To find the share of Te replaced by Se that brings the mean nearest-neighbour distance of AlAgTe2 (I-42d) to 2.4535 Å (within 0.0100 Å), I ran a series of PBEsol calculations with GPAW. Only the following settings are available for the runs: 0, 50, 75 and 100 %.

The run at 0 % is the starting point, and it yields 2.6594 Å. Too high on the first try, and that try was already at one end of the range. So the remaining candidates all lie on one side, and the next run uses 75 %, giving 2.4851 Å. Drawing a straight line through the last two points puts the target near 89 %. The closest setting I can use is 100 %, and it gives 2.4565 Å. The result is within the tolerance around the target, which ends the search after three runs.